# Biaxial strain in the (001) plane as a control on the volume per atom of CoNiSb6 (C2/m)

For CoNiSb6 (C2/m), the goal is a volume per atom of 23.972 Å³ within 0.060 Å³, and the biaxial strain in the (001) plane that gives it is sought through PBEsol calculations in SIESTA 5.4.2. Runs are possible at -2, -1, 0, +1 and +2 % only, so the answer has to be one of these settings.

The search begins at -2 %, with a result of 23.109 Å³. It is known that stretching a crystal usually gives it more volume. With the current value too low, this points to -1 %, and the result there is 23.402 Å³. Linear estimation from the last two runs gives about +0.9 %. At +1 %, the closest setting available, the result is 23.994 Å³. With 23.994 Å³ at +1 %, the target is met after three runs.

Below, the runs are collected in the order in which they were performed.

| strain (%) | volume per atom (Å³) |
|---|---|
| -2 | 23.109 |
| -1 | 23.402 |
| 1 | 23.994 |